## Searching crystals of space group R3m that contain phosphorus for a chosen band gap

Using rev-vdW-DF2 in Quantum ESPRESSO, we will calculate the band gap of 11 crystals of space group R3m that contain phosphorus one by one until we find one at 0.751 eV, allowing a deviation of 0.100 eV. Before we start, let's look at the volume per atom of each candidate, as found in earlier calculations.

\begin{tabular}{lr}
\hline
candidate & volume per atom (Å³) \\
\hline
NaPO3 & 14.466 \\
BP & 16.069 \\
SnP & 26.465 \\
SiSnP2 & 25.756 \\
LiPO3 & 15.708 \\
GeP & 21.641 \\
SiSnAsP & 22.788 \\
SiPbP2 & 26.355 \\
AgPO3 & 13.684 \\
TlSbPF & 23.796 \\
SiPbAsP & 23.540 \\
\hline
\end{tabular}

Among crystals of space group R3m that contain phosphorus, those with a larger volume per atom have mostly shown a smaller band gap in earlier results. That rule guides the choice here. First on the list is SiPbAsP, which gives a band gap of 0.000 eV. Because the result is too low, we choose GeP, whose volume per atom of 21.641 Å³ is smaller. Its result is 0.000 eV. This is too low, so a crystal with a smaller volume per atom is taken next: BP, with 16.069 Å³. It gives 0.810 eV. This crystal matches the target, which ends the search after three runs.